Searching crystals of three elements for a chosen volume per atom

We are looking for a crystal with a volume per atom of 14.5 Å³, within 0.8 Å³, among 12 crystals of three elements. The volume per atom of each candidate is calculated with r2SCAN in VASP, one by one. The table below gives the mean atomic mass, which is known for all candidates:

```
candidate  structure  mean atomic mass (u)
TaNbP2          Imm2                  84.0
SrNiO2          Cmcm                  44.6
Y3Sc4N7         R-3m                  38.9
Ca2AuC          Cmcm                  72.3
AlGa2Sb3          Cc                  88.6
Al4FeOs       Pmc2_1                  59.0
RbLaAs          Imm2                  99.8
YAlPt          P-62m                 103.7
Ge2N2O          Imm2                  37.9
Al8CuAg3        C222                  50.3
Ta3Nb5N8       P-6m2                  70.0
CaTe4S          Cmcm                  97.1
```

For crystals of three elements, earlier results show that mean atomic mass and volume per atom tend to rise together: a higher mean atomic mass mostly means a larger volume per atom. We use this to pick the next candidate.

We start with YAlPt, which comes out at 19.6 Å³.

The value lies above the target. A crystal with a lower mean atomic mass should help, so AlGa2Sb3 (88.6 u) is next, giving 29.1 Å³.

So AlGa2Sb3 went the wrong way. The rule of thumb does not always hold, and the mean atomic mass is only part of the picture. Since the value is too high, the search moves to a lower mean atomic mass. The choice is Al8CuAg3 (50.3 u), which gives 16.6 Å³.

The linear estimate from the last two results is a mean atomic mass of about 43.9 u. That makes SrNiO2, with 44.6 u, the nearest remaining match, and it gives 13.9 Å³.

So this is the crystal we set out to find, and it took four runs to get there.